Using PBEsol in GPAW 26.7.0, we look for the pressure that brings the minimum direct gap of Ba2ZrTiO6 (Pmm2) to 2.691 eV, within 0.003 eV. What we have to work with is a fixed set of settings, namely 0, 3, 6 and 9 GPa.

The first run is at 0 GPa, and it comes out at 2.699 eV. The first run lay at the limit of the available settings, and its value is too high. Of the settings left, 3 GPa is taken next. The result is 2.691 eV. That is within the tolerance of the target, so the search stops here.